**Target minimum direct gap for CdH6C2 (P2_1/c): search over pressure**

This search targets a minimum direct gap of 5.941 eV, within 0.010 eV, for CdH6C2 (P2_1/c), varying the pressure. All runs use mTASK in VASP 6.6.1. All structures were relaxed with HSE06+D3 before these calculations. Calculations are available only at the following settings: 0, 0.5, 1 and 2 GPa.

A first calculation at 0 GPa gives 6.098 eV. The first run used the extreme setting at one end of the available range, and its value was already too high. Only settings on one side of it could therefore bring the value down, and the next run used 1 GPa, which gave 5.945 eV. The result agrees with the target of 5.941 eV within the tolerance, so no further runs were made.